I sought the biaxial strain in the (001) plane at which the phonon-limited resistivity at 300 K of LaH2 (fluorite) reaches 21.32 μΩ cm within 0.05 μΩ cm, using r2SCAN calculations in the unnamed code. Calculations can be carried out only at the following settings: -1, -0.5, 0, +0.5 and +1 %.

My first run used 0 % and gave a value of 21.60 μΩ cm.

The result is too high, but one point cannot show the direction of change, so I added a run at -0.5 %. This gave 21.33 μΩ cm.

This lies within the tolerance around the target of 21.32 μΩ cm, so I ended the search after two runs.